At what pressure is the density of SiO2 (P3_121) equal to 2.717 g/cm³, within 0.030 g/cm³? We settle this with non-SCC DFTB calculations in DFTB+. In this set of calculations, runs are possible at 0, 3, 6 and 9 GPa and nowhere in between.

At 9 GPa, the first result is 3.239 g/cm³. The current value is too high. From physics, pressure raises the density, so the search moves on to 6 GPa. The result is 3.114 g/cm³.

Right direction, too small a step. Going on to 3 GPa gives 2.955 g/cm³. A linear estimate from the last two points puts the target near -1.5 GPa, so we run at 0 GPa, the closest setting, and get 2.705 g/cm³. This lands close enough to 2.717 g/cm³, and we stop.

For reference, every run from this section is collected in the following table, from first to last.

<table>
<tr><th>pressure (GPa)</th><th>density (g/cm³)</th></tr>
<tr><td>9</td><td>3.239</td></tr>
<tr><td>6</td><td>3.114</td></tr>
<tr><td>3</td><td>2.955</td></tr>
<tr><td>0</td><td>2.705</td></tr>
</table>